We want to find the thickness of a film with (110) faces at which the density of states near the Fermi level of ScCu (CsCl type) reaches 0.986 states/eV per atom, within 0.010 states/eV per atom. To answer this, we run PBE calculations in Quantum ESPRESSO 7.5. Only the following settings can be computed: 4.6, 9.2, 13.8 and 18.5 Å.

At 13.8 Å, the first calculation yields 0.890 states/eV per atom.

That lies below the target. To see which direction helps, we add a run at 9.2 Å, and obtain 0.990 states/eV per atom. With this, the target of 0.986 states/eV per atom is met within the tolerance, and we stop.